Finding the strain along [100] under uniaxial stress that gives Ag4SbAs (P4mm) a chosen volume per atom

At which strain along [100] under uniaxial stress does the volume per atom of Ag4SbAs (P4mm) come to 20.55 Å³, within 0.01 Å³? Calculations with PET-OMat-S in UPET answer this. Runs are available only at the following settings: -3, -1.5, 0, +1.5 and +3 %.

The first calculation is done at 0 % and comes out at 20.42 Å³. The value so far is too low. Since stretching a crystal usually gives it more volume, the next setting to try is +1.5 %, and it gives 20.48 Å³. Drawing a straight line through the last two results puts the target near +3.3 %. The closest setting on offer is +3 %, and it gives 20.55 Å³. That is within the tolerance, so the search ends here.